Using UPET 0.3.1 with PET-OMat-S, we search for the biaxial strain in the (0001) plane at which the density of Ti2Mo2C3 (R3m) comes to 6.80 g/cm³ within 0.01 g/cm³. Runs can be carried out at -1, 0, +1 and +2 % but not in between or beyond these settings.

At 0 %, the starting point, the result is 6.72 g/cm³. So far the value is too low. Since stretching a crystal usually lowers its density, the next run moves to the side that this points to, with −1 %, and gives 6.80 g/cm³. That does it. The run at −1 % gives 6.80 g/cm³, which meets the target after two runs.